The pressure giving MoP (WC type) a density of 7.760 g/cm³ (within 0.030 g/cm³) is sought. Each run uses LDA in CP2K 2026.2. Runs are available only at 0, 2.5, 5 and 10 GPa.

At 0 GPa: 7.545 g/cm³.

Because pressure raises the density, a value that is too low calls for a step toward 2.5 GPa. Run at 2.5 GPa: 7.620 g/cm³.

Estimate by straight line: 7.2 GPa. Next run at 5 GPa: 7.694 g/cm³.

Still short of the target. Further on at 10 GPa gives 7.835 g/cm³.

No setting meets the tolerance. 5 GPa and 10 GPa are neighbouring settings and the target of 7.760 g/cm³ lies between their results, but neither is close enough. Closest: 5 GPa, at 7.694 g/cm³. Linear interpolation between the two reaches the target at about 7.3 GPa.